Goal: a mean nearest-neighbour distance of 2.3817 Å for CuSe2 (Pnnm), within 0.0020 Å, by varying the thickness of a film with (100) faces. All runs use PET-OMat-S in UPET. The available settings are 5, 7.4, 9.9 and 12.4 Å. Runs at other settings are not possible.

Run 1 at 12.4 Å: 2.4065 Å. The value from the first run, made at an end of the range, is too high. The settings left all lie on one side. The next run uses 7.4 Å and yields 2.3829 Å. That is close enough to 2.3817 Å, and no further runs are made.